At what biaxial strain in the (001) plane does HC5SIO (P2_1/c) have a band gap of 1.99 eV, within 0.01 eV? This is determined by calculation, using GLLB-SC in GPAW. The geometries used here are those obtained from an earlier relaxation with HSE06+D3. The settings that can be calculated are -0.8, 0, +0.8 and +1.6 %. Values in between cannot be run.

The first run, at 0 %, gives 1.93 eV.

The result falls short of the target, but one run cannot show the trend. A second run at +1.6 % gives 1.99 eV.

This is within tolerance of the target, so the search ends after two runs.